## Finding a crystal with a given electron affinity among films that contain fluorine

Which of 9 films that contain fluorine has an electron affinity of 3.019 eV, within 0.100 eV? We calculate the electron affinity with LDA in Quantum ESPRESSO, one candidate at a time. The crystal structures used here had been relaxed beforehand with PBE.

The table below gives the band gap for each candidate, taken from earlier calculations.

```
candidate      crystal structure                     film  band gap (eV)
Mg2ClF3(100)                   –   9 Å, Cl at the surface            3.0
CaF2(010)                      –    8 Å, F at the surface            5.5
MgF2(100)                      –    9 Å, F at the surface            6.1
BaSrF4(11-20)               R-3m                    8.6 Å            5.6
Rb2K3F5(001)                   –  14 Å, Rb at the surface            4.9
KF(001)                        –   14 Å, K at the surface            5.3
PbF2(111)               fluorite                   10.4 Å            4.1
Ca2ClF3(010)                   –   8 Å, Cl at the surface            3.1
K3Ag2F5(001)                   –  14 Å, Ag at the surface            1.5
```

Earlier results for films that contain fluorine show that those with a larger band gap mostly have a smaller electron affinity, and we use this to guide the choice. The first candidate is Rb2K3F5(001), and its electron affinity comes out as 0.874 eV. Because the last result is too low, the next choice is Mg2ClF3(100), a crystal with a smaller band gap (3.0 eV). It gives 4.435 eV. We next take PbF2(111), whose band gap of 4.1 eV is closest to the linear estimate of 3.8 eV from the last two results. It gives 3.025 eV. This crystal meets the target within the tolerance, and no further candidates need to be checked.